Problem: at which biaxial strain in the (001) plane does the volume per atom of AlGaIn2N4 (Cm) reach 13.614 Å³, to within 0.020 Å³? This is answered by calculations with PET-OMat-S in UPET 0.3.1. Calculations can only be run at the following settings: 0, +0.8, +1.6 and +2.4 %.

At 0 % the result is 13.480 Å³. The current result is too low. Given that stretching a crystal usually gives it more volume, +1.6 % is the sensible next choice, and it yields 13.736 Å³. A linear estimate from the last two runs puts the target near +0.84 %. We take the closest setting, +0.8 %, and obtain 13.608 Å³. That is close enough to the target, so we stop here.